Using UPET with PET-OMat-S, we search for the biaxial strain in the (100) plane at which the volume per atom of BaCa2Ti3O9 (Cmmm) comes to 12.367 Å³ within 0.010 Å³. The choice is restricted to the settings 0, +0.5, +1 and +1.5 %, since runs are possible at these values only.

Our first run is at +0.5 % and gives 12.287 Å³. So far the value is too low. Since stretching a crystal usually gives it more volume, the next run moves to the side that this points to, with +1 %, and gives 12.370 Å³. Since this lies within the tolerance, no further runs are needed. If we interpolate between the runs, the point where the result equals 12.367 Å³ lies near +0.982 %.